### Finding the right biaxial strain in the (001) plane for a chosen volume per atom in Al2In4As3P3 (Pmm2)

At which biaxial strain in the (001) plane does the volume per atom of Al2In4As3P3 (Pmm2) reach 25.318 Å³, within 0.040 Å³? Calculations with PET-OMat-S in UPET 0.3.1 can answer this. Runs were possible at a fixed set of settings only. These were -3, -2, -1 and 0 %.

The search begins at 0 %, with a result of 25.843 Å³. It is known that stretching a crystal usually gives it more volume. With the value too high, the search turns to −1 %. The result there is 25.591 Å³. A linear estimate puts the target at roughly −2.1 %. We try −2 %, the nearest setting, and get 25.332 Å³. The target is reached, and the search ends after three runs.